**Finding a target effective hole mass among crystals that contain lutetium**

This page records a search among 10 crystals that contain lutetium for an effective hole mass of 0.22 mₑ, within 0.05 mₑ. Each candidate is calculated in turn with r2SCAN in GPAW.

For reference, minimum direct gap is listed below for all candidates, taken from calculations made earlier.

| candidate | minimum direct gap (eV) |
|---|---|
| LuAlO3 (P6_3/mmc) | 4.56 |
| LuYO3 (Pnma) | 5.01 |
| K2LiLuCl6 (R-3m) | 5.74 |
| LuTaO4 (P-4m2) | 3.16 |
| Lu2BeP2S (P-6m2) | 1.74 |
| LuNbO4 (P2/c) | 4.07 |
| LuAl3N4 (P3m1) | 3.36 |
| LiLuRhSb (F-43m) | 1.00 |
| Lu2MgO4 (I4/mmm) | 4.08 |
| LuScB2S6 (R-3) | 2.37 |

The candidates were chosen with the help of a trend seen in earlier results for crystals that contain lutetium: where the minimum direct gap is larger, the effective hole mass is mostly larger as well.

First, LuAlO3 is tried, giving 1.21 mₑ.

The value lies above the target, and a candidate with a smaller minimum direct gap is taken: Lu2BeP2S (1.74 eV), which gives 0.43 mₑ.

Too high a value is found, so the search moves to a smaller minimum direct gap. For LiLuRhSb, with 1.00 eV, 0.23 mₑ is obtained.

The target of 0.22 mₑ is met within the tolerance, so this crystal is the one that was looked for.